**Looking among films with (001) faces for a given ionisation energy**

Target: an ionisation energy of 5.804 eV (tolerance 0.050 eV) among 9 films with (001) faces. I run PBE in GPAW on one candidate after another. The structures were relaxed beforehand with PBEsol, not with the method used here.

Table of band gap for the candidates, taken from earlier calculations:

\begin{tabular}{lrrr}
\hline
candidate & crystal structure & film & band gap (eV) \\
\hline
LiInO2(001) & I4\_1/amd & 7.0 Å & 1.002 \\
BaLaYHfO6(001) & – & 9 Å, Y at the surface & 3.244 \\
Li4NF(001) & I4\_1/a & 9.8 Å & 0.950 \\
Si(001) & diamond & 8.2 Å, H-capped & 1.567 \\
BaLaScHfO6(001) & – & 9 Å, Sc at the surface & 3.648 \\
Zr3Hf2O10(001) & – & 8 Å, Hf at the surface & 3.054 \\
PbTe(001) & rock salt & 9.6 Å & 0.773 \\
HfTiO4(001) & P2/c & 5.0 Å & 2.741 \\
SiGeSn(001) & C2/m & 10.6 Å, H-capped & 0.904 \\
\hline
\end{tabular}

I go by a trend from earlier results for films with (001) faces: the ones with a larger band gap mostly also have a higher ionisation energy. Run 1 is Zr3Hf2O10(001), giving 5.330 eV. Too low. I switch to a larger band gap, choosing BaLaScHfO6(001) at 3.648 eV: 5.816 eV. This crystal meets the target of 5.804 eV, and the search is over.